We are given 12 crystals of space group C2/m. We look for one whose band gap equals 1.61 eV to within 0.20 eV. Each candidate is calculated separately with HSE06 in the unnamed plane-wave code. The geometries used here come from an earlier relaxation with PBE.

The table below gives the known mean atomic mass of every candidate.

```
candidate     mean atomic mass (u)
Cd3HgO4                      75.23
Sr4NbAlO8                    42.74
Nb2VWO8                      45.72
Sr4TaAlO8                    49.03
LaMn2Ir2As12                 90.13
Sc3In2N5                     43.45
NaMnO2                       27.48
Nb4VN5                       49.26
Sr4VAlO8                     39.74
Sc7InN8                      33.85
Cr2AuRuO4                    58.25
La4ZnPdO8                    61.10
```

Earlier results for crystals of space group C2/m show a trend. Those with a higher mean atomic mass mostly have a smaller band gap. We use this to guide the choice. The first candidate is Nb4VN5. Its band gap comes out as 0.00 eV. The last result lies below the target. We pick Sc7InN8, since its mean atomic mass of 33.85 u is lower. Its result is 1.51 eV. The result agrees with the target 1.61 eV within the tolerance. The search ends with this crystal after two runs.